The aim is to find the biaxial strain in the (11-20) plane that brings the strain normal to the plane of InCuO2 (P6_3/mmc) to −0.70 % with a tolerance of 0.20 %. Calculations are carried out at the PET-MAD-S 1.6 level in UPET 0.3.1. No settings other than -1.6, -0.8, +0.8 and +1.6 % were included in the calculations.

The first calculation, at +1.6 %, gives −1.57 %.
The result to date is too low. It is established that a crystal that is stretched in a plane usually gets thinner across it, so the search continues with +0.8 %, for which a value of −0.82 % is obtained.
As this matches −0.70 % within the tolerance, the procedure is complete after two runs.